I am searching for the share of N replaced by P that brings the lattice parameter c of BN (wurtzite) to 4.531 Å, within 0.050 Å. Each run is an LDA calculation in GPAW. Runs are possible at 0, 25, 50, 75 and 100 % and at no other setting.

First setting tried: 75 %. Result: 5.012 Å. Above target. One run is not enough to choose a direction, so next is 100 %, giving 5.244 Å. A straight line through the last two runs reaches the target at about 23 %. The nearest setting available is 25 %, which gives 4.497 Å. This is within tolerance, so the search ends after three runs.